# Matching a target minimum direct gap within crystals of space group P3m1 that contain arsenic

From 12 crystals of space group P3m1 that contain arsenic, find one with a minimum direct gap of 0.764 eV, to within 0.090 eV. Candidates are calculated singly with HSE06 in VASP 6.6.1. All structures come from an earlier relaxation with r2SCAN, a different method.

The mean atomic mass of each candidate is already known:

\begin{tabular}{lr}
\hline
candidate & mean atomic mass (u) \\
\hline
Al3BiSbAs & 81.1 \\
Ga6SbAs3P2 & 68.9 \\
In6As5P & 91.2 \\
InB2As2P & 52.9 \\
Al2InAsP2 & 50.9 \\
Ga2In4As3P3 & 76.4 \\
Al2AsP & 40.0 \\
B3AsP2 & 28.2 \\
Al2In4As5P & 76.6 \\
Al8Sb3As3P2 & 54.2 \\
Al5GaSb3As3 & 66.2 \\
GaIn5As6 & 91.1 \\
\hline
\end{tabular}

For crystals of space group P3m1 that contain arsenic, earlier results suggest that a higher mean atomic mass mostly comes with a smaller minimum direct gap. The candidates are picked with this in mind.

1. Starting with InB2As2P, the result is 0.964 eV.
2. That is too high, so a crystal with a higher mean atomic mass comes next: Al8Sb3As3P2, with a mean atomic mass of 54.2 u. It gives 0.887 eV.
3. Too high. Next is Al5GaSb3As3, chosen for its higher mean atomic mass of 66.2 u, and it gives 0.724 eV.

Since this result meets the target within the tolerance, this crystal is the answer.